Which of 10 crystals of space group P6_3/mmc has a band gap of 4.209 eV, within 0.100 eV? The band gap is calculated for one candidate at a time. The calculations use LDA in SIESTA. Each candidate's mean nearest-neighbour distance comes from an earlier calculation. The table gathers these values.

| candidate | mean nearest-neighbour distance (Å) |
|---|---|
| YAuO2 | 2.067 |
| WB2 | 1.924 |
| RbMgBO3 | 1.734 |
| LiTaO2 | 2.085 |
| NaTaO2 | 2.163 |
| LiGePb | 2.927 |
| KTaO2 | 2.232 |
| SnO2 | 1.919 |
| NiSiGe | 2.487 |
| PbTe | 3.122 |

Earlier results for crystals of space group P6_3/mmc show a trend. Those with a larger mean nearest-neighbour distance mostly have a smaller band gap. This guides the choice.

First comes NaTaO2. Its result is 1.503 eV. The value is too low. The next crystal, RbMgBO3, has a smaller mean nearest-neighbour distance: 1.734 Å. It gives 4.260 eV. The value lies within the tolerance. The crystal we wanted has been found.